The task is to find the strain along [010] under uniaxial stress at which the transverse strain of Na2SeO4 (Cmcm) reaches -0.161 %, within 0.030 %. Calculations with r2SCAN in VASP answer it. Only -1.5, -0.75, +0.75 and +1.5 % can be used. Other settings are not available for runs.

The search starts at -1.5 %. The result is 0.290 %. The value so far is too high. It is known that a crystal that is stretched in one direction usually shrinks across it. The next setting is therefore -0.75 %. It gives 0.153 %.

A linear estimate from the last two runs points to about +0.97 %. The closest setting that can be used is +0.75 %. The result there is -0.163 %. This is within the tolerance. The search ends.